At what biaxial strain in the (001) plane does the strain normal to the plane of Ag2Se (antifluorite) reach 2.50 %, within 0.40 %? Calculations with PBE in GPAW 26.7.0 answer the question. The calculations could be run only at -2.4, -1.2, +1.2 and +2.4 %.

The search begins at +1.2 %, which gives -2.21 %. So far the value is too low. Physics tells us that a crystal that is stretched in a plane usually gets thinner across it. That points the search toward -2.4 %. The run there gives 4.61 %. A linear estimate from the last two runs puts the target near -1.3 %. We run at -1.2 %, the nearest setting. The result is 2.31 %. This result is close enough to the target of 2.50 %. The search is over after three runs.